### The net spin moment per atom of crystals that contain manganese: a screening study

This search looks among 9 crystals that contain manganese for a net spin moment per atom of 0.793 μB within 0.030 μB. Candidates are taken one by one, and each is calculated with PBEsol in GPAW. The atomic positions and cell shapes had already been relaxed with rev-vdW-DF2, not with the method used for these calculations. For each candidate, the density of states near the Fermi level is available from earlier calculations:

```
candidate,structure,DOS within 0.2 eV of the Fermi level (states/eV per atom)
MnFeSe2,P-4m2,0.81
MnPb2N2,I4/mmm,0.25
Mn2BiBr,R3m,0.73
Mn2SbBr,R3m,0.51
MnTeS,P-6m2,0.65
MnZnO2,P4mm,0.24
Mn2AsBr,R3m,0.49
Mn2As3P2Cl3,P31m,0.17
MnWP2Br2,P-6m2,0.38
```

Earlier results for crystals that contain manganese show that those with a higher density of states near the Fermi level mostly have a smaller net spin moment per atom, and we use this to guide the choice.

The first candidate is Mn2AsBr, and its net spin moment per atom comes out as 0.000 μB.

This is too low, so we move to a crystal with a lower density of states near the Fermi level: Mn2As3P2Cl3, with 0.17 states/eV per atom. It gives 0.858 μB.

A linear estimate from the last two results places the target near a density of states near the Fermi level of 0.19 states/eV per atom. The nearest remaining candidate is MnZnO2 (0.24 states/eV per atom), which yields 0.940 μB.

This goes against the rule: MnZnO2 is further from the target, not closer. The density of states near the Fermi level evidently does not decide everything, and the search goes on. Because the last result is too high, the next choice is MnWP2Br2, a crystal with a higher density of states near the Fermi level (0.38 states/eV per atom). It gives 0.817 μB.

This matches the target of 0.793 μB within the tolerance, so this crystal is the one we were looking for, found after four runs.